This search goes through 11 crystals that contain carbon until one reaches a density of 2.51 g/cm³ within 0.20 g/cm³. Calculations use PBE in VASP 6.6.1, one candidate at a time.

The table below lists the known mean atomic mass for every candidate.

```
candidate  structure  mean atomic mass (u)
CrC2          I4/mmm                  25.3
SiC               Pm                  20.0
Si3C2           Pmm2                  21.7
Si5C3          P-4m2                  22.1
Zr2C            C2/m                  64.8
WSi3C2          Cmmm                  48.7
B6C           P4/mmm                  11.0
CoC           P4/mmm                  35.5
Al5C3N        P6_3mc                  20.5
SmNiC2          Amm2                  58.3
TiC3          I4/mcm                  21.0
```

Earlier results for crystals that contain carbon show that those with a higher mean atomic mass mostly have a higher density. This guides the choice of the next candidate.

For Al5C3N, the first candidate, the calculated density is 2.97 g/cm³. Since the value is too high, we choose SiC, whose mean atomic mass is lower at 20.0 u. The result is 3.13 g/cm³. SiC goes against the rule of thumb: its result is further from the target, so other factors besides the mean atomic mass matter. Since the value is too high, we choose B6C, whose mean atomic mass is lower at 11.0 u. The result is 2.63 g/cm³. With this result, the sought crystal is found and the search is complete.